Our aim was to tune the biaxial strain in the (010) plane until the in-plane stress of W3MoSe4S4 (Pmm2) came within 0.5 GPa of −6.0 GPa. All runs were done in VASP 6.6.1 with PBE+D3(BJ). The calculations could be done at -2, -1, +1 and +2 % only.

We started at +1 % and got 2.5 GPa. Our current value is too high. From physics we expect that more stretching needs more tensile stress. Following that, we chose −1 %, and it gave −2.7 GPa. A straight line through the last two runs reaches the target at about −2.3 %. The nearest setting we can use is −2 %, and it gives −5.7 GPa. That is within the tolerance, so the search stops here.

For reference, the following table collects every run described above in the order they were done.

\begin{tabular}{lr}
\hline
strain (\%) & in-plane stress (GPa) \\
\hline
1 & 2.5 \\
-1 & -2.7 \\
-2 & -5.7 \\
\hline
\end{tabular}